Finding the biaxial strain in the (100) plane that gives Hf2GeO6 (C222) a chosen strain normal to the plane

Our goal: tune the biaxial strain in the (100) plane until the strain normal to the plane of Hf2GeO6 (C222) comes to 2.55 %, to within 0.30 %. Each run is a PBE calculation done in GPAW. Keep in mind that runs are possible only at -2, -1, +1 and +2 %, and at no other setting.

We begin at +2 %, which gives -2.76 %. The result is too low. It helps to recall that a crystal that is stretched in a plane usually gets thinner across it. Following that, we try -1 %, which gives 1.38 %.

A straight line through the last two runs reaches the target at about -1.8 %. The nearest setting we can use is -2 %, and it gives 2.74 %. That is within the tolerance, and the search stops after three runs.